Selecting from crystals that contain oxygen by band gap

The task is to find, among 10 crystals that contain oxygen, a crystal with a band gap of 1.57 eV, within 0.10 eV. Each candidate is calculated in turn with mBEEF in VASP. We already have the mean atomic mass for all candidates, as listed below.

\begin{tabular}{lr}
\hline
candidate & mean atomic mass (u) \\
\hline
TiSiO4 (I-4m2) & 23.3 \\
SiGeO4 (I-4) & 27.5 \\
BaSrTa2O6 (P4/mmm) & 68.3 \\
LaVO4 (I4\_1/amd) & 42.3 \\
Cd2Ag3BiO6 (C2/m) & 71.1 \\
Ca2TaFeO6 (P4/mmm) & 41.3 \\
Ba2TaFeO6 (P4/mmm) & 60.7 \\
LaLu2YO6 (P4/mmm) & 67.4 \\
Sr2TaFeO6 (P4/mmm) & 50.8 \\
ZnGeO3 (R3c) & 37.2 \\
\hline
\end{tabular}

Earlier results give us a hint for crystals that contain oxygen. Those whose mean atomic mass is higher mostly have a band gap that is smaller, so we pick candidates with that in mind.

The first candidate is ZnGeO3, with a band gap of 2.25 eV.

We need to come down, so we try a higher mean atomic mass: LaVO4 at 42.3 u, which gives 3.49 eV.

With LaVO4, the result went the wrong way, so the mean atomic mass clearly is not the whole story. We keep searching. With the result above the target, the next choice is LaLu2YO6, which has a higher mean atomic mass of 67.4 u. Its result is 1.55 eV.

That matches the target of 1.57 eV, so this is the crystal we were looking for, found after three runs.